Which of the crystals that contain selenium comes closest to the target mean nearest-neighbour distance

We have been working through 12 crystals that contain selenium to find one with a mean nearest-neighbour distance of 2.379 Å, within 0.030 Å, by calculating the mean nearest-neighbour distance of each candidate in turn with revPBE+D3(BJ) in CP2K 2026.2.

The following table lists the candidates together with their mean atomic mass, known in advance.

```
candidate    structure  mean atomic mass (u)
BiSb3Te5Se         R3m                   129
Hg3Pb5Se4S4        R3m                   130
AgTeSe2         I4/mmm                    98
Zn5CdSeS5         P3m1                    57
Cd4TeSe3         P-43m                   102
LiGaSe2            R3m                    59
Cd2HgSe2S        I-4m2                   103
CdHgTeSe          P3m1                   130
Zn2SeS           P-4m2                    60
In2Se3            R-3m                    93
BaSeO4           F-43m                    47
LiBSe2            P3m1                    44
```

Earlier results for crystals that contain selenium show that those with a higher mean atomic mass mostly also have a larger mean nearest-neighbour distance, and this was used to guide the choice of candidates.

A first calculation, for In2Se3, yielded a mean nearest-neighbour distance of 2.718 Å. With the value above the target, we moved to Zn5CdSeS5, whose mean atomic mass of 57 u is lower, and found 2.344 Å. Drawing a straight line through the two most recent results points to a mean atomic mass of roughly 60 u. Among the candidates left, Zn2SeS lies closest, at 60 u, and its calculation returned 2.357 Å. The search therefore stopped with this crystal as the one being looked for.